Using CP2K with LDA, runs at several values of the biaxial strain in the (001) plane are made until the volume per atom of Ti4CN3 (Cmmm) is within 0.030 Å³ of 9.098 Å³. Runs are available only at the following settings: -2, -1, 0, +1 and +2 %.

The first calculation is done at -2 % and comes out at 8.959 Å³. So far the result is too low. It is known that stretching a crystal usually gives it more volume, which points the search toward 0 %. That run gives 9.212 Å³. The last two runs, joined by a straight line, give an estimate of about -0.9 %. The next run therefore goes to -1 %, the nearest available setting, giving 9.084 Å³. The result lies within the tolerance, and the search is finished.